## Finding the strain along [001] under uniaxial stress that sets the density of NaBr (rock salt)

For NaBr (rock salt), the density should be 3.198 g/cm³, within 0.004 g/cm³. Which strain along [001] under uniaxial stress gives this? r2SCAN calculations in GPAW 26.7.0 are used to find out. The choice of setting is limited to -2, -1, 0, +1 and +2 %.

The first run is at 0 %. It gives 3.241 g/cm³.

So far the value is too high. Since stretching a crystal usually lowers its density, we move to +1 %. The result is 3.219 g/cm³.

From the last two runs, a straight line puts the target at about +2.0 %. The nearest setting is +2 %. There we get 3.197 g/cm³.

This is within the tolerance. The search ends.